Which of 12 crystals of space group Cmm2 has a Debye temperature of 511.4 K, within 10.0 K? The Debye temperature is calculated with PET-OMat-S in UPET 0.3.1, one candidate at a time. Table of mean nearest-neighbour distances for the candidates, taken from earlier calculations:

| candidate | mean nearest-neighbour distance (Å) |
|---|---|
| TiTa2NbO8 | 2.0017 |
| Mg3Zn3Cd2S8 | 2.4257 |
| HfTaNbVO8 | 2.0142 |
| Co7Cu | 2.4686 |
| Mg3Zn3Cd2Te8 | 2.7517 |
| TaAgW2 | 2.7469 |
| Ni3Pd5 | 2.6126 |
| Mg3Zn3Cd2Se8 | 2.5513 |
| Hf2NbVO8 | 2.0321 |
| ZrFe3Mo3Si6 | 2.5104 |
| W2SiGeO8 | 1.8877 |
| MnCo7 | 2.4600 |

For crystals of space group Cmm2, a larger mean nearest-neighbour distance has mostly gone with a lower Debye temperature in earlier results. This guides the choice here.

Began with W2SiGeO8 and got 567.1 K. Since the last result is too high, tried HfTaNbVO8 (a larger mean nearest-neighbour distance, 2.0142 Å) and got 497.7 K. From a linear estimate the target should lie at a mean nearest-neighbour distance of about 1.9892 Å. The nearest candidate still untried is TiTa2NbO8, at 2.0017 Å, which gives 505.3 K. This is the crystal sought (target 511.4 K). Search stopped after three runs.